## WS2 (P6_3/mmc): determination of the uniaxial strain along x that yields a target pressure

It is to be determined at which uniaxial strain along x the pressure of WS2 (P6_3/mmc) reaches -0.6 GPa, within 0.1 GPa. This is answered by calculations with PBEsol in the unnamed code. Only the settings +0.6, +1.2, +1.8, +2.4 and +3 % are available for runs.

At +3 %, a value of -3.2 GPa is obtained in the first run. The next setting is +1.8 %, since the value so far is too low and stretching a crystal lowers the pressure in it. The run with +1.8 % returns -2.0 GPa. A straight line through the last two runs reaches the target at about +0.40 %. The nearest available setting, +0.6 %, is used next and gives -0.7 GPa. The search therefore ends, the target of -0.6 GPa having been reached within the tolerance after three runs.